Choosing the biaxial strain in the (100) plane that gives VF4 (Cmmm) a wanted density

The question here is at which biaxial strain in the (100) plane the density of VF4 (Cmmm) reaches 3.19 g/cm³, within 0.01 g/cm³, and we answer it with PBE+D3(BJ) calculations in VASP 6.6.1. Now, runs can be done at -2, -1, 0, +1 and +2 %, but not at any other setting.

Our opening run at +1 % yields 3.11 g/cm³. What we have so far is too low. Physics helps here: stretching a crystal usually lowers its density. Following that, the next setting is 0 %, and it gives 3.14 g/cm³. From the last two runs, a straight line suggests about -1.7 %. So -2 % is next, being the nearest we have, and it comes out at 3.18 g/cm³. So we have hit the target of 3.19 g/cm³ within the tolerance, and it took three runs in total.